**The formation energy of crystals that contain aluminium and a search for a chosen value**

My aim was to find a crystal among 15 crystals that contain aluminium with a formation energy of -0.437 eV/atom, allowing a deviation of 0.080 eV/atom. Each candidate was calculated separately with LDA in VASP 6.6.1.

Earlier calculations give the volume per atom for every candidate. I list them below.

```
candidate   structure  volume per atom (Å³)
Al2Ga3InN6         Cm                  11.4
Al2PN           P-6m2                  15.8
Al3Sb2P         I-4m2                  25.6
AlGa2Sb4As      P-4m2                  29.4
Al4CuRh          I422                  14.6
ZnAl           P4/mmm                  15.3
AlInCu2O4        P2/m                  11.4
AlRe2B2          Cmmm                  10.4
Al8CoNi3         C2/m                  14.5
AlIn2P3          P3m1                  23.2
AlWN2            P3m1                  10.9
AlGaIn2Sb4       Pmm2                  30.9
AlW              Cmme                  15.3
Y3AlN4           R-3m                  12.5
AlIn3Sb3As        R3m                  30.7
```

Since earlier results for crystals that contain aluminium show that a larger volume per atom mostly means a higher formation energy, I used the volume per atom to decide where to look next.

1. I began the search with AlGa2Sb4As and obtained 0.062 eV/atom.
2. Because the result was too high, I looked for a smaller volume per atom and chose Al3Sb2P at 25.6 Å³. I got -0.236 eV/atom.
3. Using the last two results for a linear estimate, I expected the target at a volume per atom of about 23.0 Å³. Among the remaining crystals, AlIn2P3 with 23.2 Å³ was the nearest, and its result was -0.325 eV/atom.
4. This was too high, so I chose a crystal with a smaller volume per atom next: Al2PN, whose volume per atom is 15.8 Å³. It gave -0.069 eV/atom.
5. With Al2PN, the search moved away from the target instead of closer, so the volume per atom is not all that counts. I still went on with the search. To bring the result down, I went to Al2Ga3InN6, which has a smaller volume per atom (11.4 Å³). Its result was -0.983 eV/atom.
6. A linear estimate from the last two results pointed to a volume per atom of about 14.0 Å³. I picked Al8CoNi3, with 14.5 Å³, as the closest remaining crystal and obtained -0.452 eV/atom.

I took this crystal as the answer, having made six runs.